### Screening crystals that contain aluminium by formation energy

The task: find, among 10 crystals that contain aluminium, a crystal whose formation energy equals −3.92 eV/atom to within 0.06 eV/atom. PET-MAD-S 1.6+D3(BJ) calculations in UPET handle one candidate at a time. The table below lists the known mean atomic mass of each candidate.

| candidate | structure | mean atomic mass (u) |
|---|---|---|
| Al2InSb3 | P3m1 | 89.01 |
| Al4GaSb5 | Imm2 | 78.65 |
| AlIn3SbAsP2 | Pmm2 | 78.76 |
| AlIn6As7 | R3m | 88.60 |
| YScAlN3 | I4mm | 33.81 |
| AlGa2Sb3 | Cc | 88.62 |
| AlGa2Sb3 | P3m1 | 88.62 |
| AlInS3 | R32 | 47.60 |
| AlB5Sb6 | Amm2 | 67.63 |
| CaLiAlF6 | P-31c | 20.89 |

Earlier results on crystals that contain aluminium guide the search. In that group, crystals whose mean atomic mass is higher mostly have a higher formation energy.

A first calculation for AlIn3SbAsP2 yields −0.35 eV/atom. Since the value is too high, we choose CaLiAlF6, with a lower mean atomic mass of 20.89 u, and obtain −3.91 eV/atom. With this the target −3.92 eV/atom is reached, and this crystal is our answer. The search uses two runs.